Which of 12 crystals that contain arsenic has a minimum direct gap of 3.02 eV, within 0.10 eV? Candidates are calculated one by one, using LDA in SIESTA. The volume per atom of each candidate is known from earlier calculations and is listed below.

```
candidate      structure  volume per atom (Å³)
AlGa2Sb2As          P3m1                  26.2
SiAs2O7           P6_3/m                  12.4
ZrCoAs      half-Heusler                  15.8
CdSiAs2            I-42d                  23.4
Ga2BSbAs2           P3m1                  20.8
BAs          zinc blende                  13.6
AlIn3As4            Pmm2                  26.2
Al3InAs4           P-43m                  23.8
GaB2As3             P3m1                  16.3
Al2AsP               R3m                  21.4
Ca4AsI5           I4/mmm                  36.9
Li2As3              C2/m                  21.6
```

Among crystals that contain arsenic, a larger volume per atom has generally gone with a smaller minimum direct gap in earlier results, and the search is steered accordingly.

The first candidate is Ca4AsI5, with a minimum direct gap of 1.87 eV. This is below the target, so a crystal with a smaller volume per atom was chosen next: AlGa2Sb2As, whose volume per atom is 26.2 Å³. It gives 0.30 eV. AlGa2Sb2As departs from the rule of thumb, its result lying further from the target, so the volume per atom alone is an imperfect guide. Next comes SiAs2O7, chosen for its smaller volume per atom of 12.4 Å³ because the last result was too low, and it yields 3.03 eV. That identifies the crystal sought. The search is complete after three runs.